# Searching crystals that contain magnesium for a given minimum direct gap

We search 9 crystals that contain magnesium for a minimum direct gap of 1.84 eV, allowing 0.10 eV. The candidates are calculated one after another with WC, using FLEUR. Before these calculations, the structures had been relaxed with PBEsol.

The following table gives the known mean atomic mass for each candidate.

| candidate | mean atomic mass (u) |
|---|---|
| MgZnTeSe (Pmm2) | 74.06 |
| MgAl4CdO8 (F-43m) | 26.62 |
| Mg3Te2S (P-3m1) | 60.03 |
| MgSiN2 (R-3m) | 20.10 |
| CaMgO2 (R-3m) | 24.10 |
| CaMg2As2 (P-3m1) | 47.71 |
| Mg3ZnO4 (R-3m) | 25.29 |
| MgZnO2 (Pmc2_1) | 30.42 |
| Mg2TeS (P3m1) | 52.07 |

Earlier results for crystals that contain magnesium show that those with a higher mean atomic mass mostly have a smaller minimum direct gap. This guides the choice.

1. The search starts with MgAl4CdO8, which gives 3.56 eV.
2. The value exceeds the target, which points to a crystal with a higher mean atomic mass. CaMg2As2 has 47.71 u, and its calculation gives 1.57 eV.
3. The value falls short of the target, which points to a crystal with a lower mean atomic mass. MgZnO2 has 30.42 u, and its calculation gives 2.04 eV.

To summarize the outcome: the wanted crystal should have a mean atomic mass between 30.42 u and 47.71 u, judging by the results and by the rule used throughout. None of the untried candidates lies there, so the search stops without a match. For reference, the closest value is 2.04 eV, found for MgZnO2.